**Screening crystals that contain sulfur by mean nearest-neighbour distance**

Suppose we need a mean nearest-neighbour distance of 2.35 Å, within 0.02 Å, and have 10 crystals that contain sulfur to choose from. Using r2SCAN in VASP, we calculate the mean nearest-neighbour distance of one candidate after another.

The mean atomic mass of every candidate is already known:

| candidate | mean atomic mass (u) |
|---|---|
| Zn3Cd5Se4S4 (Cm) | 75.14 |
| Sc2ZrS2N2 (P-6m2) | 39.04 |
| KS3Br (R3m) | 43.04 |
| Cd2Ge2TeS3 (Pmmm) | 74.23 |
| Cd2Hg2SeS3 (P3m1) | 100.14 |
| RbYSO (Pmm2) | 55.61 |
| ZnS (rock salt) | 48.72 |
| TiSF2 (P4/mmm) | 29.48 |
| Hg8Te6SeS (Pmm2) | 155.08 |
| NaYS2 (R-3m) | 44.00 |

Earlier results show a rule for crystals that contain sulfur: if the mean atomic mass is higher, the mean nearest-neighbour distance is mostly larger too. The choice follows this rule.

1. The first candidate is Hg8Te6SeS, with a mean nearest-neighbour distance of 2.74 Å.
2. The result is above the target, so we move to a lower mean atomic mass. The crystal Cd2Hg2SeS3, at 100.14 u, gives 2.57 Å.
3. To come down, we choose RbYSO, whose mean atomic mass is lower, at 55.61 u. Its result is 2.45 Å.
4. This lies above the target. A crystal with a lower mean atomic mass comes next, namely Sc2ZrS2N2 (39.04 u), and the result is 2.36 Å.

So this is the crystal we wanted, found after four runs.